# Looking through crystals of space group Pm-3m for a given volume per atom

Let's find which of 13 crystals of space group Pm-3m reaches a volume per atom of 21.4 Å³, within 0.8 Å³. The volume per atom of each candidate comes from PET-MAD-S 1.6 in UPET 0.3.1, one at a time.

The table gives the mean atomic mass for each candidate, which we have already.

| candidate | mean atomic mass (u) |
|---|---|
| Lu4As3P | 119.45 |
| Y3InC | 78.71 |
| Ti3WC4 | 46.94 |
| La3InN | 109.11 |
| Sc3ZrN4 | 35.27 |
| Li3TlTe3 | 86.86 |
| SrCa3S4 | 42.01 |
| HfTa3C4 | 96.17 |
| Ca3PbO | 68.69 |
| Sr3PbO | 97.21 |
| Ba3PbO | 127.04 |
| Cd4SeS3 | 78.10 |
| Y3ZnN | 69.22 |

Earlier results for crystals of space group Pm-3m show that those with a higher mean atomic mass mostly have a larger volume per atom. That gives us a way to choose the next candidate.

1. The first candidate is Sr3PbO, which gives 27.6 Å³.
2. The result is above the target, so we pick a crystal with a lower mean atomic mass, namely Y3ZnN at 69.22 u, and get 21.7 Å³.

This is close enough to the target of 21.4 Å³, so the search can stop with this crystal.